The task is to find a minimum direct gap of 3.97 eV, within 0.10 eV, among 9 crystals of space group P4/nmm. Candidates are calculated one at a time using LAK in VASP.

Earlier calculations give the volume per atom of each candidate:

| candidate | volume per atom (Å³) |
|---|---|
| PbIF | 28.353 |
| NaZnAs | 20.550 |
| LaClO | 20.176 |
| Pb2SeS | 29.742 |
| BaZnAsF | 22.197 |
| KMgSb | 32.336 |
| RbMnBi | 35.697 |
| KMgBi | 34.544 |
| BaZnPF | 20.949 |

In earlier results for crystals of space group P4/nmm, the volume per atom and the minimum direct gap mostly moved in opposite directions, with a larger volume per atom matching a smaller minimum direct gap. This informs which candidate comes next.

1. Starting with RbMnBi, we obtain 0.58 eV.
2. Too low. The next choice is BaZnPF, whose volume per atom of 20.949 Å³ is smaller, and its result is 1.08 eV.
3. Since the value is below the target, we turn to LaClO, with a smaller volume per atom of 20.176 Å³. It returns 4.74 eV.
4. Too high. The next choice is NaZnAs, whose volume per atom of 20.550 Å³ is larger, and its result is 1.09 eV.

Status: no match found. The rule guiding the search, together with the results so far, puts the required volume per atom between 20.176 Å³ and 20.550 Å³. None of the candidates not yet computed lies there. Closest result: LaClO, with 4.74 eV.